At what biaxial strain in the (100) plane does the maximum zone-centre phonon frequency without LO shift of SiGe (Pmma) come to 463.58 cm⁻¹, within 2.00 cm⁻¹? To answer this, we ran calculations with PBE in SIESTA at a sequence of settings. The set of settings we were able to run comprises -2.4, -1.2, 0, +1.2 and +2.4 % and nothing else.

Our starting point was 0 %, where the calculation gave 471.36 cm⁻¹. Since the value was above the target and one run alone gave no indication of direction, we tried −1.2 % next and obtained 480.15 cm⁻¹. The last two runs, joined by a straight line, point to about +1.1 %. At +1.2 %, the nearest setting we could use, the calculation gave 463.58 cm⁻¹. This lies within the tolerance, so the search ended here after three runs.